**Search over biaxial strain in the (0001) plane for a target volume per atom in NaInSe2 (R-3m)**

We looked for the biaxial strain in the (0001) plane at which NaInSe2 (R-3m) has a volume per atom of 22.637 Å³, to within 0.060 Å³, using PBEsol in Quantum ESPRESSO. Runs were only possible at -3.6, -2.4, -1.2 and 0 %.

The first run, at -2.4 %, gave 22.982 Å³.
Because stretching a crystal usually gives it more volume and the last result was too high, the next setting followed directly: -3.6 %. Its run gave 22.610 Å³.
This was close enough to 22.637 Å³, which ended the search after two runs.